Target: a density of 6.60 g/cm³, give or take 0.20 g/cm³. Candidates: 12 crystals of space group P4mm. Method: MACE-MPA-0 in MACE, one crystal per run.

Known beforehand, the mean atomic mass of the candidates:

```
candidate    mean atomic mass (u)
AlNi2Sb                        67
Al2NiCu2Ag                     58
MnAlCdCu                       64
SrTiRuPbO6                     54
Al3Co3Ni2                      47
TiNbCo9W                       71
Re2WMoO12                      53
NiPd                           83
ZrHfZn2                       100
YSc2GaN4                       38
Mg2Co3Ni3C2                    43
Fe2CoPt                        91
```

Among crystals of space group P4mm, a higher mean atomic mass has mostly gone with a higher density in earlier results, so the search uses that. Starting with NiPd, we get a density of 10.34 g/cm³. Since that is too high, we pick a crystal with a lower mean atomic mass, namely Mg2Co3Ni3C2 at 43 u. It gives 6.50 g/cm³. So this is the crystal we were looking for.